# Matching a target electron affinity within films with (100) faces that contain sulfur

From 15 films with (100) faces that contain sulfur, find one with an electron affinity of 3.86 eV, to within 0.09 eV. Candidates are calculated singly with PBEsol in VASP.

The band gap of each candidate is known from earlier calculations:

<table>
<tr><th>candidate</th><th>crystal structure</th><th>film</th><th>band gap (eV)</th></tr>
<tr><td>CdHgS2(100)</td><td>Pca2_1</td><td>3.6 Å</td><td>1.417</td></tr>
<tr><td>LiGaSeS(100)</td><td>Pmn2_1</td><td>7.8 Å</td><td>2.131</td></tr>
<tr><td>Mg3Se2S(100)</td><td>I-4m2</td><td>6.2 Å</td><td>2.609</td></tr>
<tr><td>LaCuSO(100)</td><td>P4/nmm</td><td>7.9 Å</td><td>1.594</td></tr>
<tr><td>Zn3Se2S(100)</td><td>Cmc2_1</td><td>11.7 Å</td><td>2.099</td></tr>
<tr><td>ZnCd2S3(100)</td><td>C2</td><td>6.0 Å</td><td>1.949</td></tr>
<tr><td>CuSbS2(100)</td><td>Pnma</td><td>6.0 Å</td><td>0.251</td></tr>
<tr><td>CuAgS(100)</td><td>Cmcm</td><td>7.8 Å</td><td>1.457</td></tr>
<tr><td>Mg2SeS(100)</td><td>Pmmn</td><td>7.5 Å</td><td>1.516</td></tr>
<tr><td>Cs2S3(100)</td><td>Cmc2_1</td><td>11.4 Å</td><td>1.485</td></tr>
<tr><td>Mg5Zn10Te9S6(100)</td><td>–</td><td>11 Å, S at the surface</td><td>1.339</td></tr>
<tr><td>Pb4TeSeS2(100)</td><td>C2/m</td><td>21.1 Å</td><td>0.532</td></tr>
<tr><td>KNa2H3S3(100)</td><td>–</td><td>11 Å, K at the surface</td><td>2.957</td></tr>
<tr><td>RbKS3(100)</td><td>Cmc2_1</td><td>11.0 Å</td><td>1.421</td></tr>
<tr><td>Pb4TeSe2S(100)</td><td>I4/mmm</td><td>6.2 Å</td><td>1.004</td></tr>
</table>

Guide for the choice: in earlier results for films with (100) faces that contain sulfur, the electron affinity is mostly smaller where the band gap is larger. The first candidate is Mg3Se2S(100), with an electron affinity of 3.28 eV. Too low. Next is Zn3Se2S(100), chosen for its smaller band gap of 2.099 eV, and it gives 3.79 eV. Match found. The search is complete after two runs.